At which biaxial strain in the (0001) plane does the in-plane stress of TiAsCl (P3m1) reach -0.7 GPa, within 0.1 GPa? We answer this with LDA calculations in CP2K. We can run calculations only at -1, -0.5, +0.5 and +1 %.

We start at +1 % and obtain 1.4 GPa.

The current result is too high, and more stretching needs more tensile stress. The next run therefore uses -0.5 % and yields -0.7 GPa. That is within the tolerance, which ends the search after two runs.